## Setting the biaxial strain in the (001) plane so that NiPS3 (C2/m) has the required density

Find the biaxial strain in the (001) plane that brings the density of NiPS3 (C2/m) to 3.53 g/cm³ within 0.01 g/cm³. Calculations use PBE+D3(BJ) in VASP. The available settings are -1, -0.5, 0, +0.5 and +1 %. Runs cannot be performed anywhere else.

Run 1 at 0 %: 3.50 g/cm³. At present the value is too low. It is known that stretching a crystal usually lowers its density, so the search moves to -0.5 %. This gives 3.53 g/cm³. That lies within the tolerance, and the search is complete after two runs.